**Finding a crystal with the wanted Fermi velocity among crystals of space group I4/mmm**

Goal: find which of 13 crystals of space group I4/mmm comes to a Fermi velocity of 5.71 ×10⁵ m/s, within 0.40 ×10⁵ m/s. I ran revTPSS in VASP 6.6.1, one candidate after another. Before these calculations, the structures had been relaxed with PBEsol. The candidates, with their known mean atomic mass:

```
candidate  mean atomic mass (u)
ZrCd2                    105.35
ScZn2                     58.57
ScCu2                     57.35
NbPd3                    103.04
AlIn3                     92.86
Ti3Al                     42.65
AlAg3                     87.65
ScAg2                     86.90
MoGe2                     80.40
VPd3                      92.55
NbNi3                     67.25
AlHg3                    157.19
TaNi3                     89.26
```

The choice follows a trend seen earlier among crystals of space group I4/mmm, where a higher mean atomic mass mostly goes with a higher Fermi velocity. I started with VPd3, which gives 3.09 ×10⁵ m/s. Below the target, so I went to a higher mean atomic mass. ZrCd2 (105.35 u) gives 5.46 ×10⁵ m/s. That is close enough to 5.71 ×10⁵ m/s, so the search ends with this crystal.